We looked for a crystal among 9 crystals of two elements whose volume per atom is 30.28 Å³, with a tolerance of 0.80 Å³. Each candidate was calculated in turn with HSEsol in the unnamed plane-wave code. We already have the mean atomic mass for all candidates. It is given in the following table.

```
candidate           mean atomic mass (u)
SnTe (rock salt)                  123.16
ZnS (zinc blende)                  48.72
GaAs (zinc blende)                 72.32
BAs (zinc blende)                  42.87
BN (zinc blende)                   12.41
HgSe (zinc blende)                139.78
ErBi (rock salt)                  188.12
GaN (zinc blende)                  41.87
SiC (zinc blende)                  20.05
```

Previous results for crystals of two elements suggest that the mean atomic mass and the volume per atom tend to rise together: a higher mean atomic mass mostly means a larger volume per atom. We let this guide our choice.

For HgSe, our first candidate, we get a volume per atom of 28.56 Å³.

The value is below the target, so we picked ErBi, which has a higher mean atomic mass (188.12 u). Its result is 29.78 Å³.

So this is the crystal we were looking for.